The aim was to find the share of Hf replaced by Zr at which the volume per atom of Hf2VRe3 (P6_3/mmc) reached 17.202 Å³, within 0.010 Å³. This was answered with PBE calculations in Quantum ESPRESSO. Only the settings 0, 25, 50, 75 and 100 % were available for the runs.

The first run, at 100 %, gave 17.299 Å³. After the first run at an extreme setting gave a value that was too high, the search was limited to settings on one side. The result for 75 % was 17.238 Å³. A linear estimate from the last two runs put the target at about 60 %. The run was made at 50 %, the nearest available, and gave 17.177 Å³. Neither 50 % nor 75 %, adjacent among the available settings, gave a result within the tolerance, although 17.202 Å³ lay between their results. Interpolating linearly between the two suggested about 60 %. The better result came from 50 %, with 17.177 Å³.